I have 8 crystals that contain antimony to choose from and want one with a shear modulus of 41 GPa, within 1 GPa. The shear modulus is calculated with MACE-MPA-0 in MACE 0.3.16, candidate by candidate.

I start from the volume per atom of each candidate, known from earlier calculations:

```json
[
  {"candidate": "TaNb2SbO10 (Pm)", "volume per atom (Å³)": 14.448},
  {"candidate": "Al2GaInSb4 (Pm)", "volume per atom (Å³)": 31.351},
  {"candidate": "Ga4SbAsP2 (Cm)", "volume per atom (Å³)": 23.638},
  {"candidate": "Al2Ga3InSb6 (P3m1)", "volume per atom (Å³)": 30.836},
  {"candidate": "Al2InBSb2AsP (Pm)", "volume per atom (Å³)": 24.158},
  {"candidate": "InSb (rock salt)", "volume per atom (Å³)": 28.591},
  {"candidate": "NaSbTeSe (R3m)", "volume per atom (Å³)": 29.556},
  {"candidate": "GaB5Sb3As3 (Cm)", "volume per atom (Å³)": 17.512}
]
```

Earlier results for crystals that contain antimony show that those with a larger volume per atom mostly have a lower shear modulus. I use this to guide my choice. I begin the search with Al2InBSb2AsP and obtain a shear modulus of 24 GPa. That is too low, so I turn to a crystal with a smaller volume per atom: GaB5Sb3As3, whose volume per atom is 17.512 Å³. It gives 41 GPa. So this is the crystal the search was after, and I stop here.